## Volume per atom of CoNi3Pd2 (C2) as a function of strain along [001] under uniaxial stress

The question addressed here is at which strain along [001] under uniaxial stress the volume per atom of CoNi3Pd2 (C2) comes to 12.460 Å³, allowing a deviation of 0.005 Å³. Calculations with EAM, run in LAMMPS, are used to answer it. Because runs are possible only at -3, -2, -1 and 0 %, any setting outside this list lies beyond what the data set can address.

Starting at 0 %, the value obtained is 12.526 Å³. The result up to here was too high. Given that stretching a crystal usually gives it more volume, the appropriate next setting was -1 %, and it gave 12.490 Å³. A linear estimate from the last two runs places the target near -1.8 %, so the next run is made at the nearest available setting, -2 %. It yields 12.459 Å³. The result falls within the tolerance around the target 12.460 Å³, which ended the search after three runs.

All of the runs discussed so far are collected in the following table, in the order in which they were made.

```
strain (%)	volume per atom (Å³)
0	12.526
-1	12.490
-2	12.459
```